Among 14 crystals with the wurtzite structure, we look for a lattice parameter c of 7.31 Å, allowing a tolerance of 0.10 Å. The lattice parameter c is computed with SevenNet-0 in SevenNet 0.13.0, one candidate at a time.

The table below lists the known mean atomic mass of every candidate.

```
candidate  mean atomic mass (u)
SiPb                      117.6
CdS                        72.2
MgSe                       51.6
BeTe                       68.3
CuI                        95.2
CdO                        64.2
CuH                        32.3
NbN                        53.5
CuBr                       71.7
MnS                        43.5
ZnO                        40.7
InP                        72.9
GaAs                       72.3
BN                         12.4
```

For crystals with the wurtzite structure, earlier results indicate that the lattice parameter c is mostly larger when the mean atomic mass is higher. The search makes use of this.

We start with ZnO, which gives 5.30 Å. The value falls short of the target, so we turn to a higher mean atomic mass and calculate CuI (95.2 u), which yields 7.01 Å. With the result below the target, we continue with SiPb, whose mean atomic mass is higher at 117.6 u. It gives 7.25 Å. With this result, the crystal sought has been found, after three runs in total.